**ZnCo3NiCu3 (P-6m2): mean nearest-neighbour distance controlled by pressure**

Target: a mean nearest-neighbour distance of 2.4500 Å ± 0.0010 Å for ZnCo3NiCu3 (P-6m2). Setting varied: pressure. Method: PBEsol, run in GPAW 26.7.0. Only the settings 0, 2, 4, 6 and 8 GPa are available for runs.

A first run at 0 GPa yields 2.4636 Å. 2 GPa is chosen next, because the value is too high and pressure usually brings the atoms closer together. It gives 2.4564 Å. By a straight line through the last two points, the target lies at about 3.8 GPa. 4 GPa is nearest and gives 2.4495 Å. The target 2.4500 Å is met within the tolerance, and the search ends.